At what biaxial strain in the plane normal to [001] does the pressure of Y (hcp) come to -1.7 GPa, within 0.1 GPa? Calculations with PBEsol in the unnamed code answer this. The available settings are limited to -3, -2.5, -2, -1.5, -1, -0.5, +0.5, +1, +1.5, +2, +2.5 and +3 %.

We start at -2.5 % and get 1.5 GPa. Our current value is too high, and stretching a crystal lowers the pressure in it. The search therefore moves to -0.5 %, which gives 0.3 GPa. Drawing a straight line through the last two results, we expect the target near +2.83 %. We take the closest available setting, +3 %, and get -1.7 GPa. The result falls within the tolerance, so the search is finished after three runs.